Finding a crystal of the desired density among crystals of space group Immm

We looked for a crystal with a density of 9.526 g/cm³, within 0.200 g/cm³, among 14 crystals of space group Immm. Each candidate was calculated in turn with PBE in SIESTA. The values of the mean atomic mass, known in advance for each candidate, are collected below.

| candidate | mean atomic mass (u) |
|---|---|
| CoPd2Si6 | 49 |
| Ca2Zn3O5 | 36 |
| Zr2Nb3CN4 | 53 |
| Ti2Nb3CN4 | 44 |
| Ta2NbWO8 | 64 |
| CrNi2 | 56 |
| VNi2 | 56 |
| Ag2Pd | 107 |
| Pt2Ru | 164 |
| Ti2Pt | 97 |
| HfTi4N5 | 44 |
| Hf2Nb3CN4 | 70 |
| Na2PtO2 | 55 |
| Y2InN3 | 56 |

In choosing among the candidates, use was made of earlier results for crystals of space group Immm: those with a higher mean atomic mass had mostly shown a higher density. A first calculation, for Ca2Zn3O5, gave a density of 4.788 g/cm³. The value lay below the target. The next candidate therefore had a higher mean atomic mass: Ti2Pt, with 97 u, which gave 9.593 g/cm³. This result met the target of 9.526 g/cm³ within the tolerance, so the crystal sought had been identified after two runs.